**Selection of a crystal with a target band gap from crystals of space group C2**

Among 16 crystals of space group C2, the one with a band gap of 2.6 eV, within 0.2 eV, is sought. The band gap is calculated with PBE in CP2K for one candidate at a time. The geometries are those obtained from an earlier relaxation with PBEsol.

For all candidates, the mean atomic mass is available in advance, as listed below.

| candidate | mean atomic mass (u) |
|---|---|
| TaNb3Sb4 | 118 |
| ScGaSi2O7 | 26 |
| TiNbSi3Ge | 50 |
| V2ZnO6 | 29 |
| Al3InHg2Se8 | 88 |
| AuPtSn6Bi2 | 152 |
| ZrWBi2O8 | 68 |
| LiAgP2Se6 | 65 |
| Y2TaNbO8 | 48 |
| LaYGe2O7 | 44 |
| HfTiSi3Ge | 64 |
| Sc4ZnCdSe8 | 71 |
| NiAuSn6Bi2 | 139 |
| LiAgP2S6 | 37 |
| LiAl4Cu3O8 | 27 |
| LiAgP2Te6 | 94 |

The choice of candidates is guided by earlier results for crystals of space group C2, in which a higher mean atomic mass mostly goes with a smaller band gap. The first candidate is Sc4ZnCdSe8, for which a band gap of 1.9 eV is obtained. The last result falls short of the target. A candidate with a lower mean atomic mass is therefore calculated: TiNbSi3Ge (50 u), which yields 0.0 eV. The result for TiNbSi3Ge moved away from the target, contrary to the rule of thumb, which shows that the mean atomic mass is not the only factor. The search is continued. A lower mean atomic mass is sought in the next candidate because the last result lies below the target. This leads to ScGaSi2O7, with 26 u, which gives 4.2 eV. A linear estimate from the last two results places the target near a mean atomic mass of 35 u. The closest remaining candidate is LiAgP2S6, at 37 u, which yields 1.1 eV. From the last two results, a linear estimate points to a mean atomic mass of roughly 32 u. Among those left, V2ZnO6 is closest with 29 u. It returns 2.5 eV. The search is complete after five runs: V2ZnO6 gives 2.5 eV, which meets the target of 2.6 eV.